The volume per atom of CoNi2Cu3Sn2 (Pm) was to be brought to 13.053 Å³, within 0.010 Å³, by choice of the strain along [100] under uniaxial stress. The runs used r2SCAN in VASP. The set of settings was fixed in advance at -3, -1.5, 0, +1.5 and +3 %, so runs could be made at these values only.

The run at 0 % came first and gave 13.115 Å³.

So far the value had been too high. It is known that stretching a crystal usually gives it more volume. On that basis −1.5 % was chosen next, and it gave 13.056 Å³. That met the target of 13.053 Å³ within the tolerance, so the search stopped.